Target: a density of 3.47 g/cm³ for ScBP2 (Amm2), within 0.02 g/cm³. Setting to vary: pressure. Each value is calculated with PET-OMAD-S in UPET. The available settings are 0, 4, 8 and 12 GPa. No other values can be run.

First run: 0 GPa. Result: 3.15 g/cm³. We try 4 GPa next, because the value is too low and pressure raises the density. The run gives 3.31 g/cm³. From the last two runs, a linear estimate gives about 8.0 GPa. The closest setting we can use is 8 GPa. This gives 3.46 g/cm³. That is close enough to 3.47 g/cm³. We stop here.